We searched for the pressure at which AlBiO3 (cubic perovskite) had a volume per atom of 10.50 Å³, allowing a deviation of 0.02 Å³. All runs used PET-OMat-S+D3(BJ) in UPET. We could only run calculations at 0, 2.5, 5 and 10 GPa, so we limited the search to these settings.

At 5 GPa, the first calculation gave 10.39 Å³.

We were too low at this stage. Since pressure lowers the volume per atom, we moved to 0 GPa, on the side that should correct this. That run gave 10.64 Å³.

A straight line through the last two runs reached the target at about 2.8 GPa. The nearest setting available was 2.5 GPa, which gave 10.51 Å³.

That result fell within the tolerance of the target, and we ended the search after three runs.